Our target is a lattice parameter b of 3.277 Å for NiGe (Pnma), with a tolerance of 0.008 Å. The setting we vary is the share of Ni replaced by Fe, and each run uses PBEsol in the unnamed plane-wave code. Only the settings 0, 6.25, 12.5 and 25 % can be used for runs.

At 12.5 %, the first calculation gives 3.330 Å. The value is too high. With only one run we cannot tell the direction, so we try 0 % next and get 3.440 Å.

Moving that way made things worse, so the next run is at 25 %, on the opposite side. It yields 3.272 Å. The result is within the tolerance, which ends the search.